We search for the biaxial strain in the (001) plane that brings the band gap of LiCrS2 (C2/m) to 1.42 eV ± 0.01 eV, using r2SCAN in VASP 6.6.1. Before these calculations, the structures were relaxed with PBEsol. Runs are restricted to -1.6, -0.8, 0, +0.8 and +1.6 %, with no intermediate settings possible.

We start at 0 % and obtain 1.50 eV. The value is too high, but a single point gives no direction. At -1.6 % the result is 1.42 eV. This is within the tolerance, so the search ends after two runs.